Here 10 crystals of space group P-4m2 are screened for a lattice parameter a of 3.4948 Å, with a tolerance of 0.0200 Å, by calculating one candidate after the other with PBE+D3(BJ) in SIESTA. The mean atomic mass is already known for every candidate and is listed below.

| candidate | mean atomic mass (u) |
|---|---|
| Al2SbP | 51.67 |
| In2SbP | 95.59 |
| GaBP2 | 35.62 |
| MgCu2Se2 | 61.87 |
| Ga2SbP | 73.05 |
| Zn2SeS | 60.45 |
| Ga2BiAs | 105.84 |
| LiCuBr2 | 57.57 |
| Ga2SbAs | 84.03 |
| Ga4Sb2AsP | 78.54 |

The choice of candidates is guided by earlier results for crystals of space group P-4m2, in which a higher mean atomic mass has mostly gone together with a larger lattice parameter a. Ga4Sb2AsP was calculated first and gives a lattice parameter a of 4.1577 Å. The result is too high, so a crystal whose mean atomic mass is lower comes next. That is GaBP2 (35.62 u), which gives 3.4870 Å. This crystal fits the requirement, so no further candidates need to be checked.